At which biaxial strain in the (001) plane does the effective electron mass of HgH4C4N2Cl2 (C2/m) reach 1.930 mₑ, within 0.007 mₑ? We answer this with r2SCAN calculations in VASP. Before the calculations, the structures were relaxed using PBE+D3(BJ). Runs can be performed at -1.6, -0.8, 0, +0.8 and +1.6 %, but not at any intermediate setting.

We start at +1.6 %, which gives 2.006 mₑ. A value that is too high at an end setting leaves only one direction open. Moving that way, we try 0 % next and find 1.977 mₑ. We moved in the right direction but fell short, and try -1.6 % next. It gives 1.868 mₑ. A linear estimate from the last two results points to about -0.69 %, so we run at -0.8 % and obtain 1.929 mₑ. The result falls within the tolerance, and no further runs are needed.

Here is the full list of runs, in the same order as they were made.

```
strain (%)  electron mass (mₑ)
1.6                      2.006
0                        1.977
-1.6                     1.868
-0.8                     1.929
```